Biaxial strain in the (001) plane as a handle on the minimum direct gap of ZrHfO4 (P-4m2)

Here's the question: at which biaxial strain in the (001) plane does the minimum direct gap of ZrHfO4 (P-4m2) reach 4.1 eV, to within 0.1 eV? We answer it with PBEsol calculations in PySCF. Before any of these calculations, the crystal structures had been relaxed with PBE, which is another method. The runs available to us cover 0, +1.2, +2.4 and +3.6 %, and nothing in between.

Starting with 0 %, the result is 4.3 eV. Look at where we started: an end of the range, and the value was already too high. Only one direction is left, so we go to +2.4 %, which gives 3.8 eV.

A straight line through the last two runs hits the target at about +1.0 %. The nearest available setting is +1.2 %, and there we get 4.1 eV. That is within the tolerance, so we stop.